Screening crystals of space group P-3m1 for a chosen effective electron mass

Among 8 crystals of space group P-3m1, we look for an effective electron mass of 0.435 mₑ within 0.020 mₑ. Candidates are run one after another, with rSCAN in Quantum ESPRESSO. Geometries were taken from an earlier relaxation with r2SCAN.

For each candidate, the band gap is known from earlier calculations:

| candidate | band gap (eV) |
|---|---|
| La2O3 | 4.3 |
| CsAgCl2 | 3.1 |
| Cs2PtC2 | 1.3 |
| KAgCl2 | 3.1 |
| NaAgCl2 | 2.1 |
| RbAgCl2 | 3.0 |
| Y2O3 | 4.7 |
| K2PtC2 | 1.0 |

In crystals of space group P-3m1, a larger effective electron mass mostly goes with a larger band gap, according to earlier results. This guides the search.

First candidate: Cs2PtC2, with 0.328 mₑ. The value is below the target. We move to a larger band gap and try NaAgCl2 (2.1 eV), which gives 0.433 mₑ. The result meets the target of 0.435 mₑ, so this is our crystal.